## The mean nearest-neighbour distance of crystals of space group P6_3/mcm: locating a match

Which of 10 crystals of space group P6_3/mcm has a mean nearest-neighbour distance of 2.81 Å, within 0.03 Å? We calculate the mean nearest-neighbour distance one candidate at a time with PBEsol in the unnamed code. We start from the known mean atomic mass of all candidates:

| candidate | mean atomic mass (u) |
|---|---|
| Zr5Sn3 | 101.53 |
| Hf5CuSn3 | 145.79 |
| La5Pb3Cl | 150.18 |
| Ta5Si3 | 123.63 |
| Mo5Ge3 | 87.20 |
| Ti5Ga4 | 57.58 |
| Hf3Ti2Ga3 | 105.05 |
| Zr3C2N | 51.95 |
| La5Pb3Br | 155.12 |
| La5Pb3C | 147.57 |

Earlier results on crystals of space group P6_3/mcm guide the search. In that group, crystals whose mean atomic mass is higher mostly have a larger mean nearest-neighbour distance. Zr3C2N comes first. Its mean nearest-neighbour distance is 2.30 Å. The result falls short of the target. Next comes Hf3Ti2Ga3, whose mean atomic mass is higher at 105.05 u, and it yields 2.71 Å. Fitting a straight line to the last two results places the target at a mean atomic mass of about 118.00 u. Ta5Si3, at 123.63 u, is the closest of those left, and its result is 2.59 Å. With Ta5Si3, the value moves the wrong way, which shows that the mean atomic mass is not the only factor. We keep searching. Since the value is too low, we choose La5Pb3Br, with a higher mean atomic mass of 155.12 u, and obtain 3.24 Å. A linear estimate from the last two results suggests a mean atomic mass of roughly 134.29 u. The closest remaining candidate is Hf5CuSn3 (145.79 u), which yields 2.79 Å. That matches the target 2.81 Å within the tolerance, and the search stops at this crystal after five runs.